Which of 12 crystals that contain aluminium has an effective hole mass of 1.900 mₑ, within 0.100 mₑ, was determined by calculating the effective hole mass of the candidates one by one with SCAN in VASP 6.6.1. All calculations were performed on geometries previously relaxed with PBE.

Values of the band gap are available from earlier calculations for all candidates and are collected in the following table.

| candidate | structure | band gap (eV) |
|---|---|---|
| Al2AsP | R3m | 1.722 |
| Al2GaInO6 | Cm | 2.463 |
| AlGaWO6 | P-42_1m | 1.717 |
| AlInN2O8 | C2 | 3.693 |
| LaAl2BiO6 | P-3m1 | 2.471 |
| ScAlSb2 | R3m | 1.058 |
| AlGa2In3AsP5 | P1 | 1.036 |
| Al5Sb4P | R3m | 0.497 |
| HfAl2PbO6 | Imm2 | 3.457 |
| AlInS3 | R3c | 1.963 |
| InAlN2 | P4/mmm | 1.540 |
| YAl3P3N | Cm | 1.523 |

For crystals that contain aluminium, earlier results indicate that the effective hole mass is mostly larger when the band gap is larger. This relation was applied in selecting the candidates.

1. The calculation for AlGa2In3AsP5, chosen as the first candidate, yielded 0.194 mₑ.
2. Since the value fell short of the target, AlInS3, with a larger band gap of 1.963 eV, was calculated next, yielding 0.694 mₑ.
3. This result is too low, so a crystal with a larger band gap was chosen next: LaAl2BiO6, whose band gap is 2.471 eV. It gave 1.970 mₑ.

With this value, the crystal sought was found, and no further candidates were examined.